Among 8 crystals of space group P-4m2, the search looks for one with a minimum direct gap of 0.7 eV (within 0.1 eV). Each candidate is calculated separately with revPBE+D3(BJ) in CP2K. The search uses the mean atomic mass of each candidate, already known and given in this table.

```
candidate  mean atomic mass (u)
Cd2SeS                    83.96
GaAlSb2                   85.06
InAlSb2                   96.33
Zn2SeS                    60.45
GaInP2                    61.62
GaAlN2                    31.18
In2AsP                    83.88
Ga2AsP                    61.34
```

Among crystals of space group P-4m2, earlier results suggest that the minimum direct gap mostly falls as the mean atomic mass rises. The search uses this to choose the next candidate.

The first candidate is Zn2SeS, and its minimum direct gap comes out as 1.8 eV.

The last result is too high, so a crystal with a higher mean atomic mass is next: GaAlSb2, whose mean atomic mass is 85.06 u. It gives 0.7 eV.

With this result the search is complete. It took two runs in total.